We look for a density of 6.554 g/cm³, within 0.200 g/cm³, among 11 crystals of four elements. The density is calculated with PBE in VASP 6.6.1, one candidate at a time.

We do not need to calculate the mean atomic mass. It is known for all candidates:

```
candidate	mean atomic mass (u)
MgCdPb2O4 (Pm)	76.89
Sc6GaIn2N9 (P-31m)	38.62
Co2NiIrAs2 (P-62m)	86.44
Sr2AgAuP2 (P-6m2)	90.34
RbGaSiO4 (P6_3)	35.32
CsZr2InO6 (P4/mmm)	52.62
LiLu2ZnIn2 (P-6m2)	108.65
Ti2V2CN3 (Pmm2)	31.46
Mg2ZrSiO6 (R3)	26.39
Na2TiPbO4 (I-4m2)	45.63
Ba2CrNiO6 (P4/mmm)	48.13
```

To choose, we use what earlier results show for crystals of four elements. Those with a higher mean atomic mass mostly have a higher density as well. We begin with Ti2V2CN3 and get 5.642 g/cm³. We are below the target. So we look for a higher mean atomic mass. Na2TiPbO4, at 45.63 u, gives 5.556 g/cm³. The result for Na2TiPbO4 moved away from the target. That goes against the rule of thumb. So the mean atomic mass is not all that counts. The search goes on. We are below the target. So we look for a higher mean atomic mass. CsZr2InO6, at 52.62 u, gives 5.969 g/cm³. That is too low. So next we pick a crystal with a higher mean atomic mass: MgCdPb2O4, at 76.89 u. It gives 6.490 g/cm³. So the search ends here, after four runs. This is the crystal we wanted.